We seek, among 8 crystals of three elements, a crystal whose band gap is 1.5 eV to within 0.1 eV. Each candidate is calculated in turn using HSEsol in VASP. The geometries used here come from an earlier relaxation with r2SCAN.

Each candidate's mean atomic mass, known in advance, is given below.

| candidate | structure | mean atomic mass (u) |
|---|---|---|
| W2MoO9 | P-3m1 | 51 |
| MgMnO2 | P2_1/m | 28 |
| SnSiO4 | Imm2 | 35 |
| In2AsP | P3m1 | 84 |
| Ca3SeO2 | P-3m1 | 39 |
| HgZnTe2 | Cm | 130 |
| MoTeO6 | P4/mbm | 40 |
| MgGeAs2 | I-42d | 62 |

The choice is guided by a trend seen in earlier results for crystals of three elements: a higher mean atomic mass mostly comes with a smaller band gap.

1. The first candidate is SnSiO4. Its band gap comes out as 4.6 eV.
2. This result is too high. A crystal with a higher mean atomic mass is tried next. That is HgZnTe2, with a mean atomic mass of 130 u. It gives 0.8 eV.
3. The result is below target, so a lower mean atomic mass is called for. MgGeAs2 has 62 u and comes out at 1.4 eV.

The result meets the target of 1.5 eV, so this is the crystal that was looked for.